The target is a band gap of 0.36 eV for MnZn3Te3Se (Amm2), within 0.01 eV, and the setting to be found is the pressure. All runs use PBEsol in VASP 6.6.1. Runs are possible at 0, 1, 2 and 4 GPa and at no other setting.

The search begins at 0 GPa. The result is 0.49 eV. The starting setting sat at the edge of what is available, and the value it produced is too high. That leaves only settings on one side. Running 1 GPa next gives 0.43 eV. The straight line through the last two points crosses the target at about 2.2 GPa. Running at 2 GPa, the closest available setting, gives 0.36 eV. The value falls within the tolerance of the target, which completes the search in three runs.